We searched 14 crystals of three elements for one with a Young's modulus of 68.1 GPa, within 10.0 GPa, calculating the Young's modulus of each candidate in turn with MACE-MPA-0 in MACE. For each candidate, the volume per atom was available from previous calculations. These values are listed here.

```
candidate              volume per atom (Å³)
Sn2PbO4 (P4_2/mbc)                     18.7
NiRuSi2 (Pmn2_1)                       13.1
InBP2 (P3m1)                           18.3
ZrTi4N5 (I4/m)                         10.2
Ag3IBr2 (P-3m1)                        26.4
TaWMo2 (P2/m)                          16.4
RuAsP (Pmn2_1)                         15.8
Al3InO6 (C2/m)                         11.1
InNiSb (half-Heusler)                  20.9
Co2NiRh (Pmm2)                         11.9
TaNbO4 (Pmmm)                          12.1
Y3TiO6 (Cm)                            14.3
Al4CoPt (P4/mmm)                       16.1
Mg3GeO4 (Cmmm)                         10.8
```

Previous results for crystals of three elements pointed to a lower Young's modulus in those with a larger volume per atom, and this served as the guide for the search. Co2NiRh was taken first, and its Young's modulus came out at 259.9 GPa. Since the value was too high, the next candidate had a larger volume per atom. This was InNiSb, with a volume per atom of 20.9 Å³, and it gave 74.3 GPa. That result matched 68.1 GPa within the tolerance, so the search stopped after two runs.